Aim of this series: pick out, from 15 sheets that contain vanadium, a crystal with a work function of 6.05 eV within 0.05 eV, calculating one candidate at a time with PBEsol in VASP. Values of mean nearest-neighbour distance from earlier calculations, one per candidate:

| candidate | mean nearest-neighbour distance (Å) |
|---|---|
| VCrF6 | 1.9235 |
| TiVS4 | 2.3503 |
| ZrVSe2S2 | 2.4478 |
| V2PTe2 | 2.4804 |
| Hf3VS8 | 2.4441 |
| VCrBr6 | 2.4838 |
| TaV2S6 | 2.3580 |
| TiVTe4 | 2.7011 |
| HfVSe2S2 | 2.4459 |
| TiVSe2S2 | 2.3950 |
| ZrVS4 | 2.4036 |
| VGeSe2S2 | 2.3876 |
| Zr2V2Se5S3 | 2.4755 |
| VMoTe4 | 2.6641 |
| NbVSe2S2 | 2.4170 |

Among sheets that contain vanadium, a larger mean nearest-neighbour distance had mostly gone with a smaller work function in earlier results. The search was steered by this.

A first calculation on HfVSe2S2 gave a work function of 5.47 eV.

Too low, so a crystal with a smaller mean nearest-neighbour distance was taken next: TiVS4 (mean nearest-neighbour distance 2.3503 Å). It gave 5.58 eV.

Linear estimate from the last two results: target at a mean nearest-neighbour distance of about 1.9418 Å. Closest remaining candidate was VCrF6 (1.9235 Å). Result: 6.02 eV.

Its result lay within the tolerance, so this was the crystal looked for. The search ended after three runs.